## Crystals of space group Fddd: screening by density

Calculations with MACE-MPA-0+D3(BJ) in MACE are used to identify, among 9 crystals of space group Fddd, a crystal with a density of 7.919 g/cm³, within 0.200 g/cm³. Candidates are taken one at a time. The following table gives the known mean atomic mass of every candidate.

\begin{tabular}{lr}
\hline
candidate & mean atomic mass (u) \\
\hline
Na2SeO4 & 27.0 \\
Na2SO4 & 20.3 \\
Ag2SO4 & 44.5 \\
K3Ca2SbO6 & 34.6 \\
Au2SO4 & 70.0 \\
Hg2GeO4 & 76.8 \\
Rb2Pd3Se4 & 89.6 \\
Li2SO4 & 15.7 \\
Hg2SiO4 & 70.5 \\
\hline
\end{tabular}

In selecting candidates, use was made of the observation that crystals of space group Fddd with a higher mean atomic mass mostly have a higher density, according to earlier results. For the first candidate, Au2SO4, the density comes out as 6.898 g/cm³. The result lies below the target, so Hg2GeO4, whose mean atomic mass is higher at 76.8 u, is calculated next. It yields 8.408 g/cm³. A linear estimate based on the two most recent results suggests a mean atomic mass near 74.6 u. Calculated next is Hg2SiO4, the nearest remaining at 70.5 u, giving 8.020 g/cm³. As the result lies within the tolerance, the search ended with this crystal.